## Searching among crystals of space group I4/mmm for a given density

Here we search 13 crystals of space group I4/mmm for a density of 6.0 g/cm³, allowing 0.4 g/cm³ either way. Every calculation is a PBE run in Quantum ESPRESSO, made for one candidate before moving on. We start from the following table, which gives the known mean atomic mass of each candidate.

| candidate | mean atomic mass (u) |
|---|---|
| Sc2AlN3 | 26.5 |
| Pd3Pt5 | 161.8 |
| MgInNi2 | 64.1 |
| Al2Ru | 51.7 |
| ZrHf4N5 | 87.5 |
| Hg4CBr4 | 126.0 |
| MnNi4Ag3 | 76.7 |
| Ti2Ag | 67.9 |
| LaCo2B2 | 55.7 |
| YMnBi2 | 140.5 |
| TiAu3 | 159.7 |
| Ca2Cu6P5 | 47.4 |
| K2NiF4 | 30.4 |

In earlier results for crystals of space group I4/mmm, those with a higher mean atomic mass have mostly had a higher density, so we choose candidates with this in mind.

Take Ti2Ag first. Its calculated density is 6.5 g/cm³. The result is above the target. The next candidate should have a lower mean atomic mass, and MgInNi2, at 64.1 u, gives 7.2 g/cm³. With MgInNi2 the value has moved the wrong way, which shows that the mean atomic mass is not the only factor. We carry on with the search. To bring the value down, we move to Al2Ru, whose mean atomic mass of 51.7 u is lower. Its result is 6.1 g/cm³. This crystal is therefore the one we wanted, found after three runs.